The question is which shear strain between [001] and [110] brings the band gap of ZnBeGeSnP4 (I-4) to 1.004 eV, within 0.003 eV. Each run uses LDA in SIESTA 5.4.2. Structures were relaxed beforehand with PBEsol. Runs can be made at 0, +0.75, +1.5 and +2.25 % and at no other settings.

The search starts at 0 % and gets 1.014 eV. The first run used the extreme setting and gave a value that is too high, so only settings on one side remain. The next is +1.5 %, which gives 0.961 eV.

The results at 0 % and +1.5 % bracket the target. At +0.75 %, between them, the result is 0.997 eV. No available setting hits 1.004 eV. The results for the neighbours 0 % and +0.75 % bracket it without either falling within tolerance. The best is +0.75 % at 0.997 eV. Linear interpolation estimates about +0.44 %.